Find, with PBEsol in VASP, the biaxial strain in the (10-10) plane that gives Si3N4 (P6_3/m) a density of 3.28 g/cm³ within 0.01 g/cm³. The calculations can be run at -2.4, -1.6, -0.8 and 0 % and at no other setting.

The first run, at 0 %, gives 3.18 g/cm³. Because stretching a crystal usually lowers its density, a value that is too low calls for -1.6 %. Result: 3.24 g/cm³. A linear estimate puts the target at about -2.67 %, so -2.4 % is next and gives 3.28 g/cm³. This lies within the tolerance. Done after three runs.